Screening crystals that contain germanium for a given band gap

This section describes a search among 12 crystals that contain germanium for a band gap of 0.6 eV, within a tolerance of 0.1 eV. Each candidate was calculated in turn with PBE+D3(BJ) as implemented in VASP 6.6.1. All structures were taken from an earlier relaxation with PBE. The table below lists the mean atomic mass of each candidate, which is already known.

```
candidate,mean atomic mass (u)
Ge2N2O (Imm2),38
SiGe3O8 (P2),31
Zn4SiGe3N8 (P1),39
GaAuGeSe4 (I-4),94
SiGeO4 (P-42_1m),27
SnGeSiC (P3m1),58
Si3Ge3N8 (Pm),30
In4Si3GeO14 (R-3m),38
GeSn3O8 (Immm),46
AlGaGeO5 (Pc),31
Mg2Ge2AsP3 (C2),45
GeO2 (P3_121),35
```

The choice is guided by earlier results for crystals that contain germanium: those with a higher mean atomic mass mostly have a smaller band gap.

1. The search begins with SiGeO4. Its band gap is 2.8 eV.
2. Since the result is too high, we moved to a higher mean atomic mass and calculated SnGeSiC (58 u), obtaining 0.0 eV.
3. From the last two results, a straight line suggests a mean atomic mass of about 51 u. The nearest candidate still available is GeSn3O8, with 46 u, and its result is 0.6 eV.

That matches the target of 0.6 eV, so this is the crystal sought, found after three runs.